For Mg2IBr3 (P3m1), which pressure brings the density to 4.490 g/cm³, within 0.020 g/cm³? We calculate it with r2SCAN+rVV10, using VASP. The settings we can actually compute are 0, 1, 2 and 3 GPa, and no others.

Run one, at 0 GPa: 4.053 g/cm³. So far the result is too low. The physics helps here: pressure raises the density. Following that, we run 2 GPa and obtain 4.376 g/cm³.

Drawing a line through the last two points puts the target near 2.7 GPa. We take 3 GPa, the closest option, and get 4.495 g/cm³. That is inside the tolerance. No further runs are needed.

Laid out in one table, in the order they were done, the runs look like this:

```
pressure (GPa)	density (g/cm³)
0	4.053
2	4.376
3	4.495
```